### Finding the biaxial strain in the (100) plane that gives FeNi (C2/m) a chosen volume per atom

We want to find the biaxial strain in the (100) plane at which FeNi (C2/m) has a volume per atom of 11.48 Å³, give or take 0.02 Å³. To get there we run PET-OMat-S calculations in UPET. Keep in mind that runs are possible only at -1.5, -0.75, 0, +0.75 and +1.5 %, and at no other setting.

A first run at 0 % gives 11.25 Å³. Here the physics tells us where to go: stretching a crystal usually gives it more volume. Our value is too low, so we step to +0.75 % and get 11.37 Å³.

The linear estimate from the last two runs is about +1.44 %. We take +1.5 %, the nearest setting we have, which gives 11.48 Å³. That is within the tolerance, and the search stops after three runs.

To keep track, this is the full list of runs, in the order they were done.

| strain (%) | volume per atom (Å³) |
|---|---|
| 0 | 11.25 |
| 0.75 | 11.37 |
| 1.5 | 11.48 |